At which biaxial strain in the (001) plane does In5SbAs2P2 (Imm2) have a strain normal to the plane of 1.8 %? A deviation of up to 0.4 % is accepted. The search uses GFN1-xTB calculations run in tblite. No runs can be made at settings other than -3, -1.5, +1.5 and +3 %.

Run 1: +1.5 %. Result: −2.1 %. The current value is too low. It is known that a crystal that is stretched in a plane usually gets thinner across it. The next setting is chosen on that basis. The run uses −3 %. It gives 4.1 %. The last two results define a straight line. It meets the target near −1.3 %. The next run is at −1.5 %, the nearest available setting, and gives 2.1 %. The condition is fulfilled. No further runs are needed.